We vary the biaxial strain in the (100) plane for Si4Ge3Sn (Pm). The goal is a strain normal to the plane of -0.279 %, within 0.060 %. The calculations use PET-MAD-S 1.6 in UPET 0.3.1. The runs are limited to -1.5, -0.75, +0.75 and +1.5 %.

We begin with -0.75 %. This gives 0.274 %.

Our value is too high. It is known that a crystal that is stretched in a plane usually gets thinner across it. This points to +1.5 % as the next setting. With +1.5 %, the value is -0.546 %.

The last two runs give a linear estimate of about +0.77 %. The nearest available setting is +0.75 %. There we get -0.282 %.

The tolerance is met. The search took three runs in total.